Calculations with AM05 in VASP are made, candidate by candidate, to find which of 9 crystals that contain antimony reaches an effective electron mass of 0.05 mₑ within 0.01 mₑ.

The table below lists the band gap of each candidate, taken from earlier calculations.

```json
[
  {"candidate": "Li9Sb2As (Cmcm)", "band gap (eV)": 0.47},
  {"candidate": "Al2GaSb2As (P3m1)", "band gap (eV)": 0.41},
  {"candidate": "Li18SbAs5 (P-62m)", "band gap (eV)": 0.53},
  {"candidate": "AlSb (wurtzite)", "band gap (eV)": 0.98},
  {"candidate": "LiZr2SbO6 (P4/mmm)", "band gap (eV)": 1.54},
  {"candidate": "ScPb2SbO6 (Fm-3m)", "band gap (eV)": 2.73},
  {"candidate": "AlGa2InSb2AsP (Cm)", "band gap (eV)": 0.39},
  {"candidate": "AlPb2SbO6 (P4/mmm)", "band gap (eV)": 1.06},
  {"candidate": "Al3InSb2AsP (Cm)", "band gap (eV)": 0.77}
]
```

The choice is guided by earlier results for crystals that contain antimony, in which a larger band gap mostly came with a larger effective electron mass.

The effective electron mass of AlSb, taken first, comes out as 0.15 mₑ.

A smaller band gap is sought because the last value is too high. The candidate AlGa2InSb2AsP (0.39 eV) is taken and gives 0.04 mₑ.

The crystal sought is thereby found, and no further candidates are examined.